Finding the biaxial strain in the (010) plane that gives SrAg4PbO4 (C2) the wanted volume per atom

I ran MACE-MPA-0 in MACE to find the biaxial strain in the (010) plane at which SrAg4PbO4 (C2) reaches a volume per atom of 19.35 Å³. The tolerance was 0.03 Å³. At the moment the only settings I can compute are -3, -1.5, 0, +1.5 and +3 %.

Starting at 0 %, I got 18.98 Å³. The current value is too low. The relevant fact here is that stretching a crystal usually gives it more volume. Following it, the next setting is +1.5 %. That run gives 19.16 Å³. A straight line through the last two runs reaches the target at about +3.1 %. The nearest available setting is +3 %, which gives 19.35 Å³. This one is within the tolerance. The search is finished.

This table gives each run in the order I made it.

\begin{tabular}{lr}
\hline
strain (\%) & volume per atom (Å³) \\
\hline
0 & 18.98 \\
1.5 & 19.16 \\
3 & 19.35 \\
\hline
\end{tabular}